Finding a crystal with a given density among crystals of space group C2/m that contain tungsten

We have 9 crystals of space group C2/m that contain tungsten. We want one with a density of 5.4 g/cm³, give or take 0.4 g/cm³. Each candidate is calculated separately with PBEsol in VASP. One thing is known in advance: the mean atomic mass. This table gives it for each candidate.

```
candidate  mean atomic mass (u)
Nb2W5                     157.9
W5S8                       90.4
Ta2WMo2                   147.5
NbWSi2Ge2                  79.7
Pt2WSnS8                   79.1
W5Se8                     119.3
WMoO5                      51.4
W5Te8                     149.2
TiAl6W                     49.2
```

Earlier results for crystals of space group C2/m that contain tungsten show a trend. Those with a higher mean atomic mass mostly have a higher density. We use this to guide the choice. We calculate W5Se8 first and get 10.3 g/cm³. The value is above the target. Next comes a crystal with a lower mean atomic mass: WMoO5, at 51.4 u. Its result is 6.5 g/cm³. That is too high. So we want a crystal whose mean atomic mass is lower. We take TiAl6W, with a mean atomic mass of 49.2 u. It gives 5.4 g/cm³. That is close enough to the target. This crystal is the one, and it took three runs to find.